This entry records the search for the strain along [001] under uniaxial stress at which the volume per atom of Sc2GeTe2Se2 (Imm2) reaches 26.270 Å³, within 0.040 Å³. Each run is a PBE calculation performed in SIESTA 5.4.2. Calculations are available only at the following settings: -3.6, -2.4, -1.2 and 0 %.

The search begins at 0 %, where the result is 27.075 Å³.

So far the result is too high. It is known that stretching a crystal usually gives it more volume. The search therefore moves to -2.4 %, which yields 26.539 Å³.

A straight line through the last two runs reaches the target at about -3.6 %. The nearest available setting is -3.6 %, which gives 26.289 Å³.

With this result inside the tolerance, the search is complete after three runs.